In this example, the share of S replaced by Se is sought at which the density of MgS (rock salt) reaches 4.130 g/cm³, within 0.070 g/cm³. The question is answered by calculations with PBE in VASP 6.6.1. Runs are restricted to a fixed set of settings, namely 0, 50, 75 and 100 %.

To begin with, a calculation is made at 50 %. It gives 3.425 g/cm³.

So far the value is too low. One run is not enough to show which way to go, so the calculation is repeated at 100 %, giving 4.114 g/cm³.

The difference from the target, 4.130 g/cm³, is now within the tolerance, so the search can be ended.